Task: find the pressure that brings the quasiparticle mass enhancement of V2O3 (R-3c) to 4.700 (tolerance 0.030). Method: PBEsol+DMFT, program: w2dynamics. Before these calculations, the structures were relaxed with r2SCAN. DMFT describes the paramagnet at 600 K. The set of settings for which results can be obtained is limited to 0, 3, 6 and 9 GPa.

At 0 GPa, the first run yields 4.990. The first run, made at the end of the available range, gave too high a value. This leaves the settings on one side only. Of these, 3 GPa is next, and it yields 4.685. This meets the target 4.700 within the tolerance. The search ends, having taken two runs. Interpolation between the runs gives about 2.85 GPa for exactly 4.700.